The aim here is to find, among 11 crystals of space group Pm-3m, one with a transverse speed of sound of 2.90 km/s to within 0.10 km/s. Each candidate is calculated in turn using PET-OMAD-S in UPET 0.3.1. For reference, the following table lists the mean nearest-neighbour distance of each candidate, taken from earlier calculations.

| candidate | mean nearest-neighbour distance (Å) |
|---|---|
| La4TeS3 | 2.9995 |
| Na4IBr3 | 3.0358 |
| Li3AgBr4 | 2.7671 |
| Cs3KF4 | 2.9167 |
| Sc4Se3N | 2.6022 |
| NiIr3Si8 | 2.3728 |
| Y3AlC | 2.6192 |
| HfV3C4 | 2.1326 |
| Ca4SO3 | 2.5267 |
| Lu3InC | 2.5568 |
| Ti3GaN4 | 2.1078 |

The choice is guided by earlier results for crystals of space group Pm-3m: those whose mean nearest-neighbour distance is larger mostly have a transverse speed of sound that is lower.

The search opens with HfV3C4, and its transverse speed of sound is 4.54 km/s. With the result above the target, we try Lu3InC, whose mean nearest-neighbour distance of 2.5568 Å is larger. Its result is 2.52 km/s. The last two results, joined by a straight line, suggest a mean nearest-neighbour distance of about 2.4770 Å. The closest remaining match is Ca4SO3, with 2.5267 Å, giving 4.50 km/s. The search ended without a match. Going by the results so far and the rule that guided the search, the wanted crystal should have a mean nearest-neighbour distance between 2.5267 Å and 2.5568 Å, but none of the untried candidates falls in that range. The closest result was that of Lu3InC, at 2.52 km/s.